Among 9 crystals that contain phosphorus, we want one whose maximum zone-centre phonon frequency without LO shift comes to 348.42 cm⁻¹, within 3.00 cm⁻¹. Calculations run one candidate at a time with PET-OMat-S in UPET.

The table below lists the volume per atom for each candidate, taken from earlier calculations.

```
candidate  structure  volume per atom (Å³)
Ga4PN3          Amm2                  13.9
CrFePd2P2      P-62m                  13.8
Ta2CrMoP4       P3m1                  14.7
Li2CuP          Cmcm                  14.7
GaIn4P5         Imm2                  25.2
TiTa3P4        Pm-3m                  16.0
Ga7Sb3P4         R3m                  24.6
K4ZnP2          R-3m                  35.0
NbMnP2         P-3m1                  14.7
```

For crystals that contain phosphorus, earlier calculations suggest that the volume per atom and the maximum zone-centre phonon frequency without LO shift tend to move in opposite directions: a larger volume per atom mostly means a lower maximum zone-centre phonon frequency without LO shift. That guides which candidate to try.

The search begins with GaIn4P5. Its maximum zone-centre phonon frequency without LO shift is 337.85 cm⁻¹. Too low a value calls for a smaller volume per atom. The candidate Ga7Sb3P4, with 24.6 Å³, is calculated next and gives 346.44 cm⁻¹. This is the crystal we were looking for, so the search stops here.